The task is to find, among 11 point defects in crystals that contain selenium, the one with a change in volume per atom of 2.9 % within 0.1 %. Calculations with PBE+D3(BJ) in VASP treat the candidates one by one. Earlier calculations give the distance to the site's neighbours of each candidate, as the following table lists.

\begin{tabular}{lrrr}
\hline
candidate & crystal structure & defect & mean distance to neighbours (Å) \\
\hline
Hf2TeSe3 & P3m1 & I-doped, cell of 24 atoms & 2.94 \\
HfPtSe2S2 & Pm & Sb-doped, cell of 24 atoms & 2.94 \\
ZrTiSe2S2 & P3m1 & 12.5\% As, −3\% biaxial strain in the (0001) plane & 2.73 \\
In2SeS & P-6m2 & 25\% Sb & 2.92 \\
ScSbTe2Se & Cm & Pb-doped, cell of 30 atoms & 3.33 \\
Sn3Se4S2 & P3m1 & Bi-doped, cell of 36 atoms & 2.79 \\
WMoSe4 & P-6m2 & Al-doped, cell of 24 atoms & 2.53 \\
ZrHf3Se8 & P-3m1 & 4.17\% I & 2.98 \\
W4Se5S3 & P3m1 & Mo-doped, cell of 36 atoms & 2.52 \\
Sb2Te2Se & R-3m & 25\% I & 3.21 \\
Ga2Hg2TeSe3 & P3m1 & 12.5\% Cd & 2.57 \\
\hline
\end{tabular}

Among point defects in crystals that contain selenium, a larger distance to the site's neighbours mostly goes with a larger change in volume per atom, according to earlier results. The search uses this to choose candidates.

1. A calculation for I-doped Hf2TeSe3, the first candidate, gives a change in volume per atom of 1.7 %.
2. That is too low, so the next candidate has a larger distance to the site's neighbours: Sb2Te2Se with 25% I, with a distance to the site's neighbours of 3.21 Å. It gives 2.9 %.

With this match, the search concludes after two runs.